This section looks for the strain along the line at right angles to a shortest lattice vector under uniaxial stress that brings the minimum direct gap of BiSbTe2Se (single layer) to 1.00 eV within 0.01 eV. Each run is a PBEsol calculation in PySCF. We did not relax the structures with the same method. They had already been relaxed with PBE. The available settings are 0, +0.8, +1.6 and +3.2 %. Nothing in between can be computed.

Our starting point is +1.6 %, with a result of 0.96 eV. The value is below the target, but from a single run we cannot tell the direction. A second run at 0 % gives 1.03 eV.

The linear estimate from the last two runs is about +0.69 %. At +0.8 %, the nearest available setting, we get 1.00 eV. That is close enough to 1.00 eV, and the search ends after three runs.